To find which of 11 films that contain mercury reaches an ionisation energy of 5.4 eV within 0.1 eV, calculations with r2SCAN in the unnamed code are made candidate by candidate. Earlier calculations provide the band gap for every candidate, as collected in the following table.

```
candidate          crystal structure                   film  band gap (eV)
Zn2Cd2HgS5(11-20)                R3m                  8.0 Å           2.01
MgHgS2(010)                       Cm                 10.3 Å           2.04
Ga10Hg5Se6S4(010)                  –  9 Å, S at the surface           1.22
CdHgTeS(11-20)                   R3m                  6.5 Å           1.28
Cd3Hg2SeS4(100)                I-4m2                  8.3 Å           1.29
BeCdHgSe3(11-20)                P3m1                  6.1 Å           1.80
CdHg2Te2Se(11-20)               P3m1                  4.6 Å           1.79
Mg2Hg2SeS3(11-20)                R3m                 10.5 Å           1.73
HgCdSe2(100)                  Pmn2_1                 11.0 Å           1.26
ZnHgS2(10-10)                 P6_3mc                 10.2 Å           1.04
Hg3TeS2(11-20)                  P3m1                  8.8 Å           0.97
```

For films that contain mercury, earlier results indicate that the ionisation energy is mostly higher where the band gap is larger. The search uses this as a guide.

1. For Mg2Hg2SeS3(11-20), the first candidate, the result is 6.1 eV.
2. Next, because the value is too high, comes Hg3TeS2(11-20), whose band gap of 0.97 eV is smaller. Its result is 5.5 eV.

The crystal thus meets the target within the tolerance, and the search ended.